I searched for the share of Se replaced by S that gives GaIn2Se3 (single layer) a lattice parameter b of 19.995 Å, accepting a deviation of 0.040 Å. All runs used PBE with GPAW. Please keep in mind that only 0, 33.3, 50, 83.3 and 100 % can be computed. Intermediate settings are not accessible.

At 0 %, the calculation gives 20.707 Å. With the first run at the end of the available range giving a value that is too high, all remaining settings lie on one side of it. Of these, 50 % is tried next and gives 20.245 Å.

A straight line through the last two runs reaches the target at about 77 %. The nearest available setting is 83.3 %, which gave 19.999 Å. This lies within the tolerance, so the search ends here.